At which number of layers does the electron affinity of MoSe2 (P6_3/mmc) hit 4.080 eV, within 0.020 eV? We find out by running PBE calculations in PySCF. The crystal structures had been relaxed beforehand with PBE+D3(BJ). For this study, runs are limited to 1, 2, 3 and 4 layers, with nothing in between.

Starting point: 1 layer, which gives 3.707 eV. The starting run used an end-of-range setting, and the result undershot. Only one side is left to try, so 2 layers comes next, with a result of 3.934 eV.

Right direction, not enough distance. The next run is further on, at 4 layers, and gives 4.070 eV. Close enough to the target of 4.080 eV, so we are done after three runs.